Selecting from films that contain aluminium by band gap

We have 9 films that contain aluminium and want one with a band gap of 0.9 eV, within 0.1 eV. The band gap is calculated for one candidate at a time, with PBE using VASP.

For each candidate, the mean nearest-neighbour distance is known from earlier calculations:

```
candidate        crystal structure    film  mean nearest-neighbour distance (Å)
Al2CO(11-20)                 P-6m2  10.4 Å                                1.950
Al2GaInN4(010)                  Cm   6.5 Å                                1.885
AlRu(110)                CsCl type   6.4 Å                                2.581
AlGa3As2P2(010)                 Cm   9.9 Å                                2.391
AlBPN(11-20)                  P3m1   9.5 Å                                1.722
Al2Co(10-10)                 P-3m1   9.5 Å                                2.525
TiNbAl6(010)                  C2/m   7.7 Å                                2.698
AlGa5P6(010)                    Cm  11.7 Å                                2.361
AlInAsP(11-20)                 R3m   8.2 Å                                2.450
```

For films that contain aluminium, a larger mean nearest-neighbour distance has mostly gone together with a smaller band gap in earlier results. We use this to decide which candidate to try.

1. We begin with Al2CO(11-20). Its band gap comes out as 2.3 eV.
2. This is above the target. A larger mean nearest-neighbour distance should help. Al2Co(10-10) has a mean nearest-neighbour distance of 2.525 Å, and its result is 0.0 eV.
3. A linear estimate from the two most recent results suggests a mean nearest-neighbour distance of roughly 2.300 Å. The closest candidate left is AlGa5P6(010), at 2.361 Å, which yields 1.2 eV.
4. A straight line through the last two results puts the target at a mean nearest-neighbour distance of about 2.402 Å. Of the remaining candidates, AlGa3As2P2(010) comes nearest, with 2.391 Å, and gives 0.9 eV.

This matches the target within the tolerance, so this crystal is the one we were looking for.